Calculations with PBE in VASP are used to find which of 12 films that contain gallium reaches an ionisation energy of 5.28 eV, within 0.06 eV. We go through the candidates one by one. Before we begin, it helps to see what is known. Earlier calculations give the following mean nearest-neighbour distances for the candidates.

| candidate | crystal structure | film | mean nearest-neighbour distance (Å) |
|---|---|---|---|
| Ga2In3Sb4As(11-20) | R3m | 4.5 Å | 2.6637 |
| Al2GaAs2P(100) | Imm2 | 8.0 Å | 2.3939 |
| GaSb(110) | zinc blende | 4.4 Å | 2.6466 |
| Al2Ga3Sb3As2(11-20) | R3m | 6.4 Å | 2.5768 |
| GaAlP2(010) | Pmc2_1 | 13.4 Å | 2.3463 |
| GaInS3(10-10) | R32 | 5.6 Å | 2.3137 |
| NbGaO4(100) | Cmmm | 13.1 Å | 1.8866 |
| Al2GaInN4(010) | Cm | 8.1 Å | 1.9020 |
| Al2Ga2SbAs3(11-20) | R3m | 4.2 Å | 2.4570 |
| Al2GaAs3(100) | I-4m2 | 4.0 Å | 2.4181 |
| AlGa2P3(100) | Cmc2_1 | 17.5 Å | 2.3615 |
| Al2Ga2AsP3(010) | Cm | 5.9 Å | 2.3645 |

For films that contain gallium, earlier results suggest a pattern. Where the mean nearest-neighbour distance is larger, the ionisation energy is mostly lower. We let this guide the search.

First in line is Al2GaAs2P(100). The calculated ionisation energy is 5.37 eV. That is too high, so next we pick a crystal with a larger mean nearest-neighbour distance: Al2GaAs3(100), at 2.4181 Å. It gives 5.50 eV. For Al2GaAs3(100) the value went the wrong way, although the rule of thumb said otherwise. The mean nearest-neighbour distance alone does not decide the outcome, and we continue. We are above the target, so the next crystal should have a larger mean nearest-neighbour distance. Al2Ga2SbAs3(11-20) fits, with 2.4570 Å, and gives 5.31 eV. This is within the tolerance of the target, so this crystal is the one we were looking for.